### Tuning the in-plane stress of BaMg2Bi2 (P-3m1) by biaxial strain in the (0001) plane

This search aimed to find the biaxial strain in the (0001) plane that brings the in-plane stress of BaMg2Bi2 (P-3m1) to 1.8 GPa, within 0.2 GPa. All runs used PBE in GPAW. Calculations could be set up at -3, -1.5, +1.5 and +3 % and at no other settings.

At −1.5 %, the first calculation gave −1.1 GPa. Because more stretching needs more tensile stress and the last result was too low, the next setting followed directly: +1.5 %. Its run gave 1.0 GPa.

Drawing a straight line through the last two results put the target near +2.6 %. The closest setting we could use was +3 %. It gave 1.8 GPa. It lay within the tolerance, and the search stopped there.